This search covers 11 crystals that contain silver. The target Fermi velocity is 5.571 ×10⁵ m/s, with a tolerance of 0.200 ×10⁵ m/s. One candidate at a time is calculated with PBE, using VASP.

The following table lists the mean nearest-neighbour distance of the candidates. Each value is taken from earlier calculations.

| candidate | structure | mean nearest-neighbour distance (Å) |
|---|---|---|
| TiAl2Ag | Heusler | 2.78 |
| CuAgIrMo | P3m1 | 2.70 |
| CoAg3 | R-3m | 2.76 |
| NiAg3 | I4/mmm | 2.82 |
| AlFeNiAg | F-43m | 2.62 |
| AgPtMo2 | Pmm2 | 2.75 |
| NiAg2Hg | C2/m | 2.73 |
| AgRu3 | P4/mmm | 2.66 |
| InAgSn | half-Heusler | 2.98 |
| Ag3Pt | P2/m | 2.81 |
| NiAgIr2 | P4mm | 2.64 |

Within crystals that contain silver, crystals with a larger mean nearest-neighbour distance mostly show a higher Fermi velocity. This comes from earlier results. It guides which candidate we try. We start with TiAl2Ag. The calculation gives 2.884 ×10⁵ m/s. The value is too low. We therefore choose a crystal with a larger mean nearest-neighbour distance. That crystal is InAgSn, with 2.98 Å. It gives 9.237 ×10⁵ m/s. By a straight line through the last two results, the target lies near a mean nearest-neighbour distance of 2.86 Å. We take NiAg3, whose mean nearest-neighbour distance of 2.82 Å is closest among those left. It gives 5.553 ×10⁵ m/s. The result lies within the tolerance. So this is the crystal sought.